At which pressure does the volume per atom of InAg3 (Cu3Au type) reach 17.245 Å³, within 0.060 Å³? Calculations with PET-OMAD-S in UPET 0.3.1 answer this. The available settings are 0, 2.5, 5 and 7.5 GPa, and no others.

First run: 0 GPa. Result: 17.755 Å³. The result is too high. Recall that pressure lowers the volume per atom. We therefore try 5 GPa and get 16.899 Å³. Draw a straight line through the last two results. It meets the target near 3.0 GPa. So the next run is at 2.5 GPa, which gives 17.281 Å³. This is within the tolerance of the target value. We stop here after three runs.